The question now is which of 11 crystals of four elements has a lattice thermal conductivity at 300 K of 25 W/(m K), to within 1 W/(m K). I calculate the lattice thermal conductivity at 300 K with PBEsol in the unnamed plane-wave code, one candidate at a time.

I start from the Debye temperature of the candidates, which is known from earlier calculations:

```
candidate           elastic Debye temperature (K)
AlGaIn2Sb4 (P-4m2)                          220.2
GaIn2SbAs2 (I-4m2)                          234.2
YSc2In2N5 (C2/m)                            588.9
Al6Sb2AsP3 (P3m1)                           385.4
Al2Ga4Sb3P3 (P3m1)                          322.2
Cu2AgSbSe4 (I-42m)                          205.7
AlInBP3 (Cm)                                478.8
Cd5TeSeS3 (R3m)                             191.0
SiGeSn2O8 (Cmmm)                            658.5
Zn2Cd2TeS3 (P3m1)                           229.9
CuGeAsSe (R3m)                              268.8
```

For crystals of four elements, I know from earlier results that the lattice thermal conductivity at 300 K mostly rises with the Debye temperature. Where I need a higher lattice thermal conductivity at 300 K, I pick a candidate whose Debye temperature is higher. I start with YSc2In2N5, whose lattice thermal conductivity at 300 K comes out at 8 W/(m K). That is too low, so I turn to a crystal with a higher Debye temperature: SiGeSn2O8, at 658.5 K. It gives 25 W/(m K). This is near enough to 25 W/(m K), and I take this crystal as the one sought.